Search among films with (11-20) faces that contain oxygen for a given ionisation energy

Among 10 films with (11-20) faces that contain oxygen, one is sought whose ionisation energy lies within 0.10 eV of 7.22 eV. The ionisation energy is obtained candidate by candidate from r2SCAN calculations in the unnamed plane-wave code. The geometries were taken from an earlier relaxation with PBEsol.

The table below lists the band gap for each candidate, taken from earlier calculations.

| candidate | crystal structure | film | band gap (eV) |
|---|---|---|---|
| Cd2H2BrClO2(11-20) | P3m1 | 5.5 Å | 3.226 |
| NaCoO2(11-20) | R-3m | 5.8 Å | 0.509 |
| CdSnO3(11-20) | R-3 | 8.2 Å | 1.709 |
| MgGaInO4(11-20) | R3m | 5.0 Å | 2.126 |
| MgZnO2(11-20) | P3m1 | 4.9 Å | 2.598 |
| LaCoO3(11-20) | R-3c | 5.4 Å | 0.478 |
| In2AgAuO4(11-20) | P-6m2 | 6.6 Å | 0.155 |
| ZnGeO3(11-20) | R-3 | 10.0 Å | 2.445 |
| ScZnAlO4(11-20) | R3m | 6.4 Å | 3.746 |
| Zn3CdO4(11-20) | P3m1 | 4.9 Å | 1.675 |

Earlier results for films with (11-20) faces that contain oxygen show that those with a larger band gap mostly have a higher ionisation energy. This guides the choice of candidate.

The search begins with MgGaInO4(11-20), which gives 6.03 eV. With the result below the target, Cd2H2BrClO2(11-20) follows, having a band gap of 3.226 eV, which is larger. Its result is 7.18 eV. With the target of 7.22 eV met within the tolerance, the search ends here, after two runs, with this crystal.